**A crystal of specified volume per atom from crystals of space group P-4m2**

PBEsol calculations in GPAW 26.7.0, one candidate at a time, seek a volume per atom of 27.4 Å³ (within 0.7 Å³) among 12 crystals of space group P-4m2. The mean atomic mass of each candidate is already known:

| candidate | mean atomic mass (u) |
|---|---|
| ZrHfSiGeS2 | 72.4 |
| HfSnS4 | 70.9 |
| K2MnCdCu2S4 | 50.1 |
| InAuSe2 | 117.4 |
| Cd2SeS | 84.0 |
| PbC3 | 60.8 |
| GeC3 | 27.2 |
| NaCuHgTe2 | 108.5 |
| SnC3 | 38.7 |
| Si4GeC3 | 27.6 |
| HfMoN2F2 | 56.7 |
| ZnHgSe2 | 106.0 |

Among crystals of space group P-4m2, those with a higher mean atomic mass have mostly had a larger volume per atom in earlier results, and the choice of candidates follows this.

First candidate: ZrHfSiGeS2, giving 16.7 Å³.

To bring the value up, InAuSe2 with a higher mean atomic mass (117.4 u) is calculated next: 27.2 Å³.

With the result inside the tolerance of the target, this crystal is the one sought. The search took two runs.